The aim of this experiment is to find the biaxial strain in the (0001) plane at which GaInTeSe (P-6m2) has a maximum zone-centre phonon frequency without LO shift of 272 cm⁻¹, with a tolerance of 3 cm⁻¹. The runs use PBE+D3(BJ) in CP2K 2026.2. The possible settings for a run are limited to -0.5, 0, +0.5 and +1 %, so the answer has to be found among these values.

At 0 %, the starting point, the calculation gives 292 cm⁻¹.

A second run at +0.5 % is needed, as the value is too high and one point alone cannot show which way to go. It yields 278 cm⁻¹.

The last step was not yet far enough. The next setting, +1 %, lies beyond it and gives 262 cm⁻¹.

The search ends without a match. Between +0.5 % and +1 % there is no further setting, and the target of 272 cm⁻¹ lies between their results. Neither is close enough. The nearer result belongs to +0.5 %, namely 278 cm⁻¹. Interpolating linearly, the target would be reached at about +0.69 %.

To close the protocol, the runs are listed below in the same order in which they were made.

```
strain (%)	max. phonon at Γ, no LO shift (cm⁻¹)
0	292
0.5	278
1	262
```